FeNi2Pt (R-3m): the strain along [0001] under uniaxial stress for a given uniaxial stress

Wanted is the strain along [0001] under uniaxial stress at which the uniaxial stress of FeNi2Pt (R-3m) comes to 1.62 GPa, give or take 0.20 GPa. The answer comes from calculations with EAM in LAMMPS. The available settings are limited to -1, -0.5, +0.5 and +1 %.

A first calculation at +0.5 % yields 1.05 GPa.

So far the value is too low. It is known that more stretching needs more tensile stress. This points to +1 % as the next setting. The result is 2.10 GPa. No setting meets the target. The target 1.62 GPa falls between the results for +0.5 % and +1 %, which are neighbours. Both miss the tolerance. The nearer one is +1 %, at 2.10 GPa. Linear interpolation gives about +0.77 %.